# Selection of a crystal with a target density from crystals of four elements

The aim is to identify which of 10 crystals of four elements has a density of 8.83 g/cm³ within 0.20 g/cm³. Candidates are calculated one after another with SevenNet-l3i5 in SevenNet.

For all candidates, the mean atomic mass is available in advance, as listed below.

| candidate | structure | mean atomic mass (u) |
|---|---|---|
| Sr2ZrSnO6 | P4/mcc | 48.12 |
| Mn4ZnCdS8 | F-43m | 46.72 |
| Sc2TiAlO6 | Fm-3m | 26.08 |
| Hf2InCuO6 | P4/mmm | 63.13 |
| Si2GeSnO8 | Imm2 | 31.29 |
| Pt4PbBi2Sb | Pmm2 | 190.91 |
| Ta2NbPN2 | Pm | 85.63 |
| Ga3InAs2P2 | Cm | 66.97 |
| ZrVW2Si4 | Pm | 77.77 |
| Zr10AlSi6Sn | P-31m | 68.14 |

For crystals of four elements, it is known from earlier results that a higher mean atomic mass is mostly accompanied by a higher density. This trend is used to select the next candidate.

The first candidate is Ga3InAs2P2, for which a density of 4.71 g/cm³ is obtained.

This result is below the target, so a crystal with a higher mean atomic mass is taken next: Ta2NbPN2, whose mean atomic mass is 85.63 u. It gives 10.63 g/cm³.

A linear estimate from the last two results places the target near a mean atomic mass of 79.96 u. The closest remaining candidate is ZrVW2Si4, at 77.77 u, which yields 8.78 g/cm³.

With this result inside the tolerance, the crystal is identified as the one sought, after three runs.